Calculations with Quantum ESPRESSO at the PBE level are used to find the pressure at which Rb2S (antifluorite) has a band gap of 2.5 eV ± 0.1 eV. Runs exist for 0, 1.5, 3 and 6 GPa only. Other settings are not covered.

A first calculation at 1.5 GPa gives 2.2 eV. The value is below the target, and the direction of change is not yet known. A second run at 0 GPa gives 2.0 eV. A straight line through the last two runs reaches the target at about 3.7 GPa. The nearest available setting is 3 GPa, which gives 2.3 eV. A linear estimate based on the last two runs gives 5.0 GPa. The closest available setting is 6 GPa. It yields 2.5 eV. That lies within the tolerance, so no further runs are made.

All runs, in chronological order:

```
pressure (GPa)  band gap (eV)
1.5                       2.2
0                         2.0
3                         2.3
6                         2.5
```